Finding the biaxial strain in the (110) plane that gives CdGeP2 (I-42d) a chosen mean nearest-neighbour distance

We want to find the biaxial strain in the (110) plane at which CdGeP2 (I-42d) has a mean nearest-neighbour distance of 2.359 Å, to within 0.002 Å. The calculations are done with PBEsol in the unnamed code. In this protocol, the allowed settings are fixed to -3, -2, -1 and 0 %. Intermediate settings cannot be run.

The first run, at 0 %, gives 2.387 Å. Known from physics: stretching a crystal usually moves its atoms apart. With the current value too high, the search moves to -1 % and obtains 2.372 Å.

From a linear estimate through the two most recent runs, the target should lie at about -1.9 %. The next run is at -2 %, the nearest available setting, and gives 2.359 Å. This is within tolerance. The answer is -2 %, where the value is 2.359 Å (target 2.359 Å, three runs in total).